## Which of the crystals of space group P3m1 that contain carbon has the wanted mean nearest-neighbour distance

This search runs through 11 crystals of space group P3m1 that contain carbon, one calculation at a time, until one has a mean nearest-neighbour distance of 1.96 Å, within 0.01 Å. All calculations use PBEsol in GPAW. The following table shows the mean atomic mass of each candidate, a property available before the search begins.

```
candidate    mean atomic mass (u)
TiMoC                        51.9
TiTaC                        80.3
V4WCN4                       45.6
Ti2Si3C5                     24.0
Hf3Ti3C4                     72.7
TiMo3C3N                     48.2
Si12Sn3C                     44.1
Ta3Si3Ge5C                   83.5
Zr2Si3C5                     32.7
NbWC                         96.3
Si5Ge4Sn3C4                  52.2
```

Among crystals of space group P3m1 that contain carbon, a higher mean atomic mass has mostly gone together with a larger mean nearest-neighbour distance in earlier results, and the search makes use of this.

The first candidate is TiMoC, whose mean nearest-neighbour distance comes out at 2.10 Å. Too high, so we move to a lower mean atomic mass. The choice is Ti2Si3C5, whose mean atomic mass is 24.0 u, and its result is 1.92 Å. A linear estimate from the two latest results suggests a mean atomic mass of roughly 30.2 u. Among those not yet tried, Zr2Si3C5 is nearest, with 32.7 u. Its result is 1.96 Å. With this, the target of 1.96 Å is met within the tolerance, and the search among the crystals is over.